In this exercise, we search 9 crystals of four elements for one with a Debye temperature of 498.1 K, to within 10.0 K. Each candidate is calculated separately with LDA in SIESTA 5.4.2. For each candidate, the mean nearest-neighbour distance is known from earlier calculations, as shown in the table.

```
candidate    structure  mean nearest-neighbour distance (Å)
Ba2TaPO6        P4/mmm                                 2.14
ZnCd2Hg2Se5       Imm2                                 2.57
Cs2InAgCl6       Fm-3m                                 2.74
Sr2ZrSnO6         C2/m                                 2.14
LiCuBrCl            Pm                                 2.32
LiAl2AgSe4         I-4                                 2.43
Y2GaInN4          P2/m                                 2.28
Mg4AsBr3Cl2      P-62m                                 2.54
GaInBiAs           R3m                                 2.56
```

To choose the next candidate, we use a trend seen in earlier results for crystals of four elements: those with a larger mean nearest-neighbour distance mostly have a lower Debye temperature.

1. For LiCuBrCl, our first candidate, the calculation gives 164.4 K.
2. The result is below the target. We therefore pick a crystal with a smaller mean nearest-neighbour distance, Ba2TaPO6 (2.14 Å), and get 502.7 K.

This is within the tolerance, so this crystal is the one we were looking for.